We look for the share of Te replaced by Se at which Ti2Te2C (I4/mmm) has a lattice parameter c of 13.417 Å, within 0.090 Å, and run optB88-vdW calculations in CP2K to find it. The workflow accepts only 0, 25, 50, 75 and 100 % as settings, so the answer has to come from this list.

We start at 75 % and get 12.243 Å. This is too low, and one run does not show which way to go, so we try 50 % next. It gives 12.800 Å. A straight line through the last two runs reaches the target at about 22 %. The nearest available setting is 25 %, which gives 13.108 Å. The direction is right but the step falls short. A run at 0 % gives 13.448 Å. That is close enough to the target of 13.417 Å, and the search ends.

The table below lists every run described above, in the order we made them.

| share replaced (%) | c (Å) |
|---|---|
| 75 | 12.243 |
| 50 | 12.800 |
| 25 | 13.108 |
| 0 | 13.448 |